Setting the density of Al5Ir (R-3c) by means of the biaxial strain in the (0001) plane

To find the biaxial strain in the (0001) plane that gives Al5Ir (R-3c) a density of 5.983 g/cm³ within 0.006 g/cm³, I ran a series of PET-OMat-S calculations with UPET. Only a fixed set of settings could be run, namely -1.6, -0.8, 0, +0.8 and +1.6 %.

A first run at 0 % resulted in 5.954 g/cm³.

The last result was too low, and because stretching a crystal usually lowers its density, the following run used -0.8 %. It returned 5.979 g/cm³.

The result meets the target of 5.983 g/cm³ within the tolerance, which ended the search after two runs.